The search covers 11 indium vacancies. The goal is a defect formation energy within 0.1 eV of 2.0 eV, computed with MACE-MPA-0+D3(BJ) in MACE 0.3.16 for one candidate after another. The table lists the maximum shift of a host atom of each candidate, taken from earlier calculations.

```
candidate    crystal structure                                                defect  max. shift of a host atom (Å)
GaIn3Se4                  P3m1            In vacancy (site 3 of 3), cell of 31 atoms                          1.370
GaIn2As3                 I-4m2                          In vacancy, cell of 29 atoms                          0.425
Al2In3AsP4                 R3m   In vacancy (next to 1 As and 3 P), cell of 29 atoms                          0.438
InAlN2                    P3m1            In vacancy (site 1 of 3), cell of 35 atoms                          0.134
AlInAsP                   P3m1                          In vacancy, cell of 35 atoms                          0.582
InCuO2                P6_3/mmc                          In vacancy, cell of 31 atoms                          0.154
AlGa2InO6                   R3                          In vacancy, cell of 39 atoms                          0.265
In4TeSe2S                 P3m1            In vacancy (site 2 of 4), cell of 31 atoms                          1.522
Ga2In2TeSe3               P3m1  In vacancy (next to 1 Ga and 3 Te), cell of 31 atoms                          2.100
Sc3AlIn2N6                P4mm            In vacancy (site 2 of 2), cell of 47 atoms                          0.166
Al2In2BAs5                  Cm            In vacancy (site 2 of 2), cell of 29 atoms                          0.469
```

Earlier calculations on indium vacancies show maximum shifts of a host atom and defect formation energies mostly moving in opposite directions: a larger maximum shift of a host atom tends to come with a lower defect formation energy. The search relies on this.

We begin with the In vacancy in Sc3AlIn2N6. Its defect formation energy comes out as 3.2 eV. Since the value exceeds the target, we pick the In vacancy in AlInAsP, with a larger maximum shift of a host atom of 0.582 Å. Its result is 2.0 eV. This crystal is the match, and the search concludes.